## Finding the strain along [1-100] under uniaxial stress that gives SiGe (P3m1) a chosen mean nearest-neighbour distance

Here we look for the strain along [1-100] under uniaxial stress at which the mean nearest-neighbour distance of SiGe (P3m1) equals 2.3774 Å, within 0.0006 Å, based on LDA calculations in VASP. Runs are available only at the following settings: -1, -0.5, 0, +0.5 and +1 %.

The first calculation is done at 0 % and comes out at 2.3740 Å.

At this point the value is too low. We know that stretching a crystal usually moves its atoms apart. Following that, the next choice is +1 %, and the result is 2.3771 Å. That is within the tolerance of the target, so the search ends after two runs in total.